The question is at which pressure the minimum direct gap of Mg2Ge (antifluorite) reaches 1.31 eV, within 0.02 eV. Calculations with LDA in CP2K answer it. Values can be obtained at 0, 1.5, 3 and 4.5 GPa, but not in between.

The first run, at 0 GPa, gives 0.88 eV. Too low a result at the end of the range leaves only one direction open. The first run gave such a result. The next run therefore uses 3 GPa. It yields 1.17 eV.

A linear estimate from the last two runs puts the target near 4.4 GPa. The closest available setting is 4.5 GPa, which gives 1.31 eV. That is within the tolerance, so no further run is needed.